### Looking among crystals of space group P-6m2 for one with a given Debye temperature

Out of 16 crystals of space group P-6m2, which one has a Debye temperature of 171.59 K within 10.00 K? Candidates are calculated one at a time with SevenNet-0 in SevenNet to answer this.

The candidates and their mean nearest-neighbour distances, as obtained in earlier calculations, are as follows:

```json
[
  {"candidate": "CoNiPd2", "mean nearest-neighbour distance (Å)": 2.640},
  {"candidate": "LuSc2AlO6", "mean nearest-neighbour distance (Å)": 2.020},
  {"candidate": "Zr4AlPb", "mean nearest-neighbour distance (Å)": 2.906},
  {"candidate": "TiNbAlC", "mean nearest-neighbour distance (Å)": 2.336},
  {"candidate": "Co2CuAg", "mean nearest-neighbour distance (Å)": 2.567},
  {"candidate": "LiNbS2", "mean nearest-neighbour distance (Å)": 2.509},
  {"candidate": "Al5CuAg", "mean nearest-neighbour distance (Å)": 2.708},
  {"candidate": "ZrNb3N4", "mean nearest-neighbour distance (Å)": 2.231},
  {"candidate": "Na6BiP", "mean nearest-neighbour distance (Å)": 2.986},
  {"candidate": "TiW2CN2", "mean nearest-neighbour distance (Å)": 2.182},
  {"candidate": "Hf3MoN4", "mean nearest-neighbour distance (Å)": 2.229},
  {"candidate": "Co5Cu", "mean nearest-neighbour distance (Å)": 2.461},
  {"candidate": "Co2NiCu", "mean nearest-neighbour distance (Å)": 2.491},
  {"candidate": "ZrMo3N4", "mean nearest-neighbour distance (Å)": 2.174},
  {"candidate": "InNi2Sb", "mean nearest-neighbour distance (Å)": 2.544},
  {"candidate": "Zr3MoN4", "mean nearest-neighbour distance (Å)": 2.262}
]
```

In earlier results for crystals of space group P-6m2, those with a larger mean nearest-neighbour distance have mostly had a lower Debye temperature, and this guides the choice here.

1. Starting with CoNiPd2, the calculation gives 307.16 K.
2. That is too high, so the next candidate should have a mean nearest-neighbour distance that is larger: Na6BiP, with 2.986 Å. It gives 168.41 K.

This is the one we were after, which ends the search after two runs.